ReMoS4 (single layer): biaxial strain in its plane needed for a given film height

At which biaxial strain in its plane does the film height of ReMoS4 (single layer) reach 3.24 Å, within 0.01 Å? WC calculations in GPAW answer this. The answer is limited to the computed settings, which are 0, +1, +2 and +3 %.

The search begins at 0 % with a result of 3.29 Å. Because the first run, at the end of the range, gave too high a value, all remaining candidates lie on one side. The next is +2 %, with a result of 3.19 Å. A linear estimate through the last two points gives about +1.0 %, so the next run is at +1 %. It yields 3.24 Å. With this run the target of 3.24 Å is reached within the tolerance, after three runs in all.

The runs described above appear in the following table in order of execution.

| strain (%) | height (Å) |
|---|---|
| 0 | 3.29 |
| 2 | 3.19 |
| 1 | 3.24 |